# Formation energy screening across crystals that contain lead

Target: a formation energy of -2.050 eV/atom, within 0.070 eV/atom, among 11 crystals that contain lead. Each candidate is calculated separately with PBE+U in VASP 6.6.1. For each candidate, the volume per atom from earlier calculations is as follows.

| candidate | structure | volume per atom (Å³) |
|---|---|---|
| Cr2PbO4 | Ama2 | 16.72 |
| NiAgPbO4 | Imma | 13.47 |
| Sr2EuCu8Pb3 | Pnnm | 21.37 |
| NbFePb2O6 | Fm-3m | 13.25 |
| Cr2Ge4Pb3O14 | P1 | 14.42 |
| MnPbF5 | C2/c | 17.21 |
| Eu5Ge5Pb | P-6m2 | 27.88 |
| NiPbBiO5 | C2/m | 14.11 |
| GdPdPb | P6_3/mmc | 23.95 |
| Eu5CuPb3 | P6_3/mcm | 34.24 |
| Cr3PbO4F6 | Fm-3m | 10.36 |

The selection uses a trend seen in earlier results for crystals that contain lead: a larger volume per atom mostly comes with a higher formation energy.

First, Cr2PbO4 is calculated, giving -1.737 eV/atom. The value is above the target. The next candidate, NiPbBiO5, has a smaller volume per atom (14.11 Å³) and gives -1.164 eV/atom. The result for NiPbBiO5 moved away from the target, against the rule of thumb. The volume per atom is therefore not all that counts. The search continues. Since the result exceeds the target, the search turns to NbFePb2O6, whose volume per atom is smaller, at 13.25 Å³. Its result is -2.084 eV/atom. This is within the tolerance of the target, so this crystal is the one sought.